For Li2S (antifluorite), the aim is to find the share of S replaced by Te at which the density comes to 1.696 g/cm³ within 0.090 g/cm³. Calculations with PBEsol, carried out in VASP, settle the matter. At our disposal are runs at the settings 0, 25, 75 and 100 % and at no others, and it is within this set that the answer has to be found.

We begin at 100 %, where the calculation gives 3.508 g/cm³. The search began at an end of the available settings, where the result proved too high. With every remaining option on the opposite side, the natural next step was 75 %, and it produced 3.195 g/cm³.

Moving on in the same direction, as the last step did not go far enough, we reach 25 %, where the calculation gives 2.301 g/cm³. Since the last step moved towards the target without reaching it, the setting is carried on to 0 %, which yields 1.688 g/cm³. That is close enough to 1.696 g/cm³, so no further run is needed.